At which biaxial strain in the (001) plane does the volume per atom of Y2ScInN4 (P2/m) come to 12.635 Å³, within 0.020 Å³? We answer this with PBEsol calculations in VASP 6.6.1. Only the following settings can be computed: -2.4, -1.6, -0.8 and 0 %.

The first run is at 0 %. It gives 13.091 Å³. The value so far is too high. We know that stretching a crystal usually gives it more volume. The next setting is therefore −0.8 %. It gives 12.938 Å³.

A linear estimate puts the target at about −2.38 %. The closest setting we can use is −2.4 %. This yields 12.632 Å³. That lies within the tolerance. The search took three runs.

All runs from the steps above are collected below in the order in which they were made.

| strain (%) | volume per atom (Å³) |
|---|---|
| 0 | 13.091 |
| −0.8 | 12.938 |
| −2.4 | 12.632 |